The task is to find the share of V replaced by W at which V (bcc) has a density of 19.0 g/cm³, within 0.6 g/cm³. The calculations use PBE in GPAW 26.7.0. Runs are possible only at 0, 25, 50, 75 and 100 %.

At 0 %, the first calculation gives 6.2 g/cm³. The first run used a setting at one end of the range. Its value was too low. Only settings on one side remain. The next run uses 25 %. It gives 9.9 g/cm³. The linear estimate from the last two runs is about 86 %. The next run uses the nearest available setting, 75 %, and gives 16.2 g/cm³. By a straight line through the last two results, the target lies at about 97 %. The nearest setting available is 100 %. There the result is 18.9 g/cm³. This is within the tolerance. The search ends.